Using PET-OMAD-S in UPET 0.3.1, we go through 8 crystals with the half-Heusler structure one by one, looking for an elastic constant C44 of 36 GPa within 2 GPa.

We already have the formation energy for all candidates from earlier calculations. Here they are:

```
candidate  formation energy (eV/atom)
ZrIrSb                          −0.94
ZnAgSb                           0.09
LiCdP                           −0.47
NbRuSi                          −0.33
TiIrSb                          −0.78
LiZnP                           −0.56
LiMgSn                          −0.13
LiHgP                           −0.33
```

In earlier results for crystals with the half-Heusler structure, the ones whose formation energy is higher mostly have an elastic constant C44 that is lower, so the formation energy is a useful guide here. The search begins with TiIrSb. Its elastic constant C44 is 51 GPa. Being too high, this points towards a higher formation energy. The candidate LiCdP, with a formation energy of −0.47 eV/atom, gives 40 GPa. The result is too high, so the next formation energy should be higher. LiHgP has −0.33 eV/atom. It gives 36 GPa. This crystal meets the requirement, which finishes the search after three runs.